This search runs through 11 films with (100) faces one by one. It stops at an ionisation energy of 6.22 eV, within 0.07 eV. All calculations use PBEsol in GPAW. The band gap of every candidate is known from earlier calculations. It is listed below.

```
candidate       crystal structure             film  band gap (eV)
Ba2CdAs2(100)              Cmc2_1            6.8 Å            0.7
Sr2TiSnO6(100)               I4/m            5.6 Å            3.1
ZnCd2SeS2(100)               Imm2            6.1 Å            1.8
Si2Ge3Sn(100)               I-4m2  4.0 Å, H-capped            1.4
Pb4TeSe2S(100)             I4/mmm           12.3 Å            0.7
BaIF(100)                  P4/nmm           13.8 Å            3.8
PbCl2(100)                   Pnma           15.1 Å            2.8
BaHCl(100)                 P4/nmm            4.3 Å            3.8
Te2Se(100)                     C2           14.4 Å            0.5
Ca3H2I4(100)               I4/mmm            4.5 Å            2.5
ZrSe2(100)                 Pca2_1            6.7 Å            0.7
```

For films with (100) faces, band gap and ionisation energy tend to rise together. Earlier results show a larger band gap mostly paired with a higher ionisation energy. This steers the choice.

The opening candidate, ZnCd2SeS2(100), yields 5.83 eV. The value lies below the target. A candidate with a larger band gap is needed. Ca3H2I4(100), at 2.5 eV, gives 6.18 eV. This is the crystal sought. The search ends after two runs.